The question for this entry: at which biaxial strain in the (001) plane does the band gap of SiO2 (rutile) reach 4.687 eV, within 0.040 eV? We answer it with PBE calculations in VASP 6.6.1. Runs are possible only at -1.5, 0, +1.5 and +3 %.

Our first setting is 0 %. It gives 5.013 eV. We are above the target and do not yet know which way to move. So the next run is at +1.5 %, which gives 4.801 eV. A linear estimate from the last two runs points to about +2.3 %. We run at the closest available setting, +3 %, and get 4.624 eV. Between the neighbouring settings +1.5 % and +3 % the result passes through 4.687 eV, but neither run lands within the tolerance. The nearest is +3 % with 4.624 eV. A straight line between the two results puts the crossing at about +2.5 %. No setting is found.